# Finding the share of As replaced by N that gives InAs (zinc blende) a target Debye temperature

Using UPET with PET-OMAD-S, we search for the share of As replaced by N at which InAs (zinc blende) has a Debye temperature of 284.0 K, to within 2.0 K. Runs can be done at 0, 25, 50, 75 and 100 %, but not at any setting in between or beyond.

The first run, at 100 %, gives 366.2 K. The first run used the setting at one end of the range, and its value came out too high. That leaves only settings on one side, so the next run uses 75 %. It gives 289.8 K. The direction was right, but the step fell short. Continuing to 50 % gives 277.4 K. Between 50 % and 75 %, two neighbouring settings, the result crosses the target of 284.0 K, yet neither result is close enough to count. The best we can offer is 75 %, which gives 289.8 K. Linear interpolation places the target near 63 %.